A crystal with a chosen electronic permittivity among crystals that contain iodine

Among 11 crystals that contain iodine, the task is to find one with an electronic permittivity of 5.07, within 0.10. Candidates were run with PBE in VASP, one by one. Earlier calculations give the following values of minimum direct gap for the candidates.

| candidate | minimum direct gap (eV) |
|---|---|
| Cs2RbI3 (I4/mmm) | 3.80 |
| NaTlI2 (P4/mmm) | 2.49 |
| Na3ICl2 (P-3m1) | 2.96 |
| CsRbLi4I6 (C2/m) | 3.62 |
| RbNaHI (P4mm) | 3.61 |
| Na3I2Cl (P-3m1) | 3.29 |
| CsInI2 (P-3m1) | 2.56 |
| Cs2IF (R-3m) | 3.58 |
| PbI2 (rutile) | 2.20 |
| Li4H3IO3 (P2_1/m) | 4.36 |
| PbIF (P4/nmm) | 2.35 |

For crystals that contain iodine, previous calculations suggest a simple rule: where the minimum direct gap is larger, the electronic permittivity is mostly lower. The next candidate is picked accordingly.

1. First in line is PbI2. Its electronic permittivity is 6.25.
2. Above the target, so the search turns to a larger minimum direct gap. For Na3ICl2, with a minimum direct gap of 2.96 eV, the result is 2.84.
3. The last two results, joined by a straight line, suggest a minimum direct gap of about 2.46 eV. The nearest candidate still available is NaTlI2 at 2.49 eV. It gives 5.07.

This crystal is the one we were looking for, so the search stops here.